Among 13 crystals of space group P4/mmm, a crystal with a maximum instantaneous d-shell moment of 1.76 μB within 0.10 μB is sought. The candidates are calculated one after another with PBEsol+DMFT in w2dynamics. Prior to these calculations, the structures were relaxed with r2SCAN. The calculations assume a paramagnet at 600 K. The following table lists the candidates together with their maximum lasting d-shell moment, taken from earlier calculations.

```
candidate  max. lasting moment of a d shell (μB)
HfTiPd6                                      0.3
MnIr                                         3.0
TiTaPb2O6                                    0.3
NbAu3                                        0.1
VCu3                                         0.5
FeNi2Pt                                      2.7
SrLaFe2O5                                    4.3
NiIrSi4                                      0.0
NbCo6Mo                                      0.5
Al5CoRu4                                     0.1
Ru4SiGe                                      0.2
Ni5GeAs                                      0.1
SrCrO2                                       3.8
```

In earlier results for crystals of space group P4/mmm, crystals with a larger maximum lasting d-shell moment were mostly found to have a larger maximum instantaneous d-shell moment, and this was taken into account in choosing the next candidate.

Calculation of FeNi2Pt as the first candidate yields 2.88 μB.

This result is too high, so a crystal with a smaller maximum lasting d-shell moment is taken next: NbCo6Mo, with a maximum lasting d-shell moment of 0.5 μB. It gives 1.76 μB.

This crystal is therefore the one that was sought, and the search was concluded after two runs.